We search 10 crystals of space group Pm-3m for a transverse speed of sound of 3.268 km/s, within 0.070 km/s, using LDA calculations in GPAW, one candidate after another.

Each candidate's mean atomic mass is given below. It does not need to be calculated:

```
candidate  mean atomic mass (u)
Zr4PN3                    54.74
CaB6                      14.99
Ca3SbN                    51.20
Mg3PbSe4                  74.50
Sc3InC                    52.34
Y4P3S                     60.08
Ca3BiN                    68.64
Mg3PbS4                   51.04
CeB6                      29.28
Ca3ZnO4                   31.20
```

Earlier results for crystals of space group Pm-3m show that those with a higher mean atomic mass mostly have a lower transverse speed of sound, and this guides the choice.

First, Sc3InC is calculated, giving 4.325 km/s.

The result is too high, so the search moves to a higher mean atomic mass. For Mg3PbSe4, with 74.50 u, the value is 2.608 km/s.

Taking a straight line through the last two points, the target falls at a mean atomic mass of about 65.98 u. Nearest among the rest is Ca3BiN at 68.64 u, giving 3.247 km/s.

The search among the candidates therefore ends with this crystal, whose result lies within the tolerance.